The task is to find the pressure at which HgO (rock salt) has a change in volume per atom of -8.796 %, to within 0.300 %. Each run uses PBEsol in VASP 6.6.1. Runs can only be done at 4, 8, 12 and 16 GPa. Nothing in between is available.

A first run at 4 GPa gives a value of -2.735 %.

With the first run at an extreme setting giving too high a value, there was only one way to go, and 8 GPa was run next, giving -5.058 %.

A straight line through the last two runs reaches the target at about 14.4 GPa. The nearest available setting is 16 GPa, which gives -8.914 %.

That is close enough to the target of -8.796 %, so the search stops here after three runs.

The table lists all runs described above, in the order in which they were made.

| pressure (GPa) | change in volume (%) |
|---|---|
| 4 | -2.735 |
| 8 | -5.058 |
| 16 | -8.914 |